Task: which of 11 crystals with the antifluorite structure has an elastic constant C11 of 128 GPa, within 10 GPa? We calculate the elastic constant C11 with PET-OMat-S in UPET 0.3.1, one candidate at a time. The table below shows the volume per atom for each candidate. These values come from earlier calculations.

```
candidate  volume per atom (Å³)
In2Au                     24.47
In2Si                     26.02
Cu2Ru                     15.63
Cu2C                      10.25
Zn2Pt                     17.82
K2S                       34.74
Ir2P                      14.56
Rb2S                      40.10
In2Ni                     20.18
Al2Mo                     18.69
Ag2Pb                     25.53
```

We use a trend from earlier results. In crystals with the antifluorite structure, a larger volume per atom usually comes with a lower elastic constant C11. Candidate 1 is Ir2P. We get an elastic constant C11 of 552 GPa. The result is too high, so we go to a larger volume per atom. The next candidate is Rb2S (volume per atom 40.10 Å³). We get 29 GPa. From the last two points, a straight line suggests a volume per atom near 35.27 Å³. We take K2S, which has 34.74 Å³. The result is 34 GPa. The result is too low, so we go to a smaller volume per atom. The next candidate is Ag2Pb (volume per atom 25.53 Å³). We get 44 GPa. The value is below the target. So the next crystal should have a smaller volume per atom. In2Ni has 20.18 Å³, and it gives 121 GPa. This value is close enough to 128 GPa. We have found our crystal.